**Screening crystals that contain tin for a chosen Debye temperature**

Out of 12 crystals that contain tin, we want the one with a Debye temperature of 176.09 K, within 10.00 K. Candidates are calculated in turn with MACE-MPA-0, using MACE 0.3.16.

For each candidate, the volume per atom is already known from earlier calculations, as listed here.

```
candidate          structure  volume per atom (Å³)
Ti3SnO8                 C222                12.398
Cd2SnO4                 Pbam                13.202
Sr3HfSnO7               I4mm                14.813
MgSnSe2               P4/mmm                24.696
GeSn2N4               P2_1/m                15.518
SiSnC2                 P-4m2                13.290
SiSn3                  P-4m2                31.070
TaSn2BiO6                R-3                15.647
SnSiO3      cubic perovskite                10.395
Nb3SnPb2O9            P4/mmm                13.944
In3Cu4Sn                Pmm2                18.330
SrSnO3      cubic perovskite                13.876
```

For crystals that contain tin, earlier results point to a pattern: when the volume per atom is larger, the Debye temperature is mostly lower. We choose candidates with that in mind. The first candidate is TaSn2BiO6, and its Debye temperature comes out as 215.69 K. Too high, which points to a larger volume per atom. In3Cu4Sn, at 18.330 Å³, gives 188.16 K. That is too high, so the next pick has a larger volume per atom: MgSnSe2, at 24.696 Å³. It gives 237.84 K. MgSnSe2 broke the pattern and moved away from the target. Volume per atom is only a guide, and we continue the search. Since that is too high, we choose SiSn3, with a larger volume per atom of 31.070 Å³, and obtain 176.29 K. This is the crystal we were after, found after four runs.